Among 8 crystals of two elements, one with a band gap of 6.4 eV, within 0.1 eV, was sought. Candidates were calculated one after another with PBEsol+D3(BJ), using SIESTA 5.4.2. Earlier calculations had given the formation energy for each candidate, listed in the table below.

```
candidate     structure  formation energy (eV/atom)
AlSb        zinc blende                     -0.0441
CdF2           fluorite                     -2.2516
InN         zinc blende                     -0.1935
Li2Se      antifluorite                     -1.3258
InSb        zinc blende                     -0.0026
AlH3               Pnnm                     -0.0491
CdS            wurtzite                     -0.6898
SiO2              I-4m2                     -2.6461
```

Among crystals of two elements, a higher formation energy had mostly gone with a smaller band gap in earlier results. The choice was guided by this.

First, InN was taken, giving a band gap of 0.0 eV.

The result was too low, so a crystal with a lower formation energy was taken next: CdF2, whose formation energy is -2.2516 eV/atom. It gave 3.0 eV.

A candidate with a lower formation energy was needed because the result was too low. SiO2, with -2.6461 eV/atom, gave 6.4 eV.

With this result the crystal sought was found, and no further candidates were calculated.